Bulk modulus screening of crystals that contain carbon against a target value

This section searches 12 crystals that contain carbon for one with a bulk modulus of 196.5 GPa within 7.0 GPa. Each candidate's bulk modulus is calculated in turn with PET-MAD-S 1.6, using UPET 0.3.1.

The candidates and their formation energy, as obtained in earlier calculations, are tabulated below.

\begin{tabular}{lrr}
\hline
candidate & structure & formation energy (eV/atom) \\
\hline
NaIn2TlC2 & P-6m2 & 0.759 \\
HfSi4C5 & Cm & -0.245 \\
Si9GeC4 & Cm & 0.178 \\
Zr2Si3C5 & R3m & -0.089 \\
VSiC2 & R3m & -0.085 \\
HfC & P6\_3/mmc & -0.875 \\
Ta2W2CN3 & Fmm2 & -0.741 \\
Ge4Sn2Pb3C & R3m & 0.445 \\
Si7SnC8 & R3m & -0.127 \\
Si5Ge2C3 & C2 & 0.144 \\
TaNb6C7 & R-3m & -0.695 \\
Si4Ge4SnC & Cm & 0.202 \\
\hline
\end{tabular}

In earlier work on crystals that contain carbon, those with a higher formation energy were mostly found to have a lower bulk modulus. Candidates are picked with this in mind.

First to be calculated is NaIn2TlC2, with a bulk modulus of 46.1 GPa. This is too low, so a crystal with a lower formation energy comes next: HfSi4C5, whose formation energy is -0.245 eV/atom. It gives 200.8 GPa. With this the search is complete after two runs: this is the crystal required.